## A worked search: matching a target effective hole mass among crystals of space group R3m

Which of 13 crystals of space group R3m has an effective hole mass of 0.610 mₑ, within 0.040 mₑ? We calculate the effective hole mass with LDA in SIESTA, one candidate at a time. The following table collects the band gap of each candidate from earlier calculations.

| candidate | band gap (eV) |
|---|---|
| Ga4InAsP4 | 0.85 |
| ScGeBiTe4 | 0.48 |
| Sc4GaN5 | 2.44 |
| Mg2ZnBeTe4 | 1.92 |
| Cd2SnPb2S5 | 0.49 |
| Zn5Se2S3 | 1.59 |
| Mg5SeS4 | 2.68 |
| Zn3AlInO6 | 1.60 |
| Na2Li2TeSe | 2.18 |
| MgZn2CdO4 | 0.44 |
| Al5B2Sb2As5 | 0.79 |
| MgPbS2 | 1.08 |
| ZnTe | 1.30 |

When we look at earlier results for crystals of space group R3m, a larger band gap tends to go with a larger effective hole mass. That gives us a sensible way to choose.

First up is Cd2SnPb2S5, for which we obtain 0.432 mₑ.

Since the value falls short, we look for a larger band gap. Al5B2Sb2As5 has 0.79 eV, and its result is 0.295 mₑ.

Against our expectation, Al5B2Sb2As5 gives a result further from the target. Clearly more than the band gap matters here, and we carry on. We are below the target, so we go to ZnTe, whose band gap of 1.30 eV is larger. This gives 0.196 mₑ.

The rule of thumb did not hold for ZnTe, whose result moved away from the target. Other things besides the band gap play a role, so the search goes on. To bring the value up toward the target, we try Mg2ZnBeTe4, with a larger band gap of 1.92 eV. The result is 0.348 mₑ.

To bring the value up toward the target, we try Na2Li2TeSe, with a larger band gap of 2.18 eV. The result is 0.592 mₑ.

This crystal matches the target closely enough, and the search is complete.